Search over 10 crystals that contain aluminium for a volume per atom of 16.79 Å³, within 0.70 Å³. One PBEsol calculation per candidate, run in Quantum ESPRESSO.

The mean atomic mass is already known for every candidate:

| candidate | mean atomic mass (u) |
|---|---|
| AlInSbAs (R3m) | 84.6 |
| AlIn5As5N (Pm) | 82.5 |
| AlGa4 (P4/nbm) | 61.2 |
| AlGa2InSb2As2 (Pm) | 84.3 |
| AlGaO3 (R3) | 28.9 |
| Zr4Al2CN (P-3m1) | 55.6 |
| Al5CuAg4 (P-6m2) | 63.0 |
| ScVAlAs (Pm) | 49.5 |
| La3Mn3Al2C2 (P-4m2) | 66.0 |
| ScAlO3 (R-3) | 24.0 |

Among crystals that contain aluminium, a higher mean atomic mass has mostly gone with a larger volume per atom in earlier results. The search uses this to pick candidates.

AlInSbAs is calculated first and gives 28.46 Å³.

Too high, so a crystal with a lower mean atomic mass is next: ScVAlAs (mean atomic mass 49.5 u). It gives 16.27 Å³.

ScVAlAs meets the target with 16.27 Å³.